## Which of the crystals of space group F-43m has the transverse speed of sound I want?

Among 10 crystals of space group F-43m I want to find one with a transverse speed of sound of 2.3 km/s, within 0.1 km/s. The transverse speed of sound is computed with PBEsol in the unnamed code for one candidate after another. The table below lists the volume per atom of every candidate, taken from earlier calculations.

```
candidate,volume per atom (Å³)
TiNbRhMo,15.321
Mg4HfSiO8,10.504
SiPb6O8,19.730
ZrTaV4,15.230
CrCoRuSi,11.751
BaTaAlPbO6,12.249
TiMnIrGe,13.101
TiZn4SiO8,10.179
CdAu5,18.657
MnCoIrSi,12.142
```

Earlier results for crystals of space group F-43m show that those with a larger volume per atom mostly have a lower transverse speed of sound. I use this to guide my choice. The first candidate is ZrTaV4. It gives 1.4 km/s. The value falls short, so I look for a smaller volume per atom and pick CrCoRuSi, at 11.751 Å³. Its result is 3.1 km/s. Drawing a straight line through the two latest points, I expect the target at a volume per atom of about 13.388 Å³. I take TiMnIrGe, at 13.101 Å³, the nearest one left, and obtain 3.0 km/s. This is where the search ends without a match. The rule and the results both point to a volume per atom between 13.101 Å³ and 15.230 Å³, and no untried candidate has one there. The nearest result belongs to TiMnIrGe, at 3.0 km/s.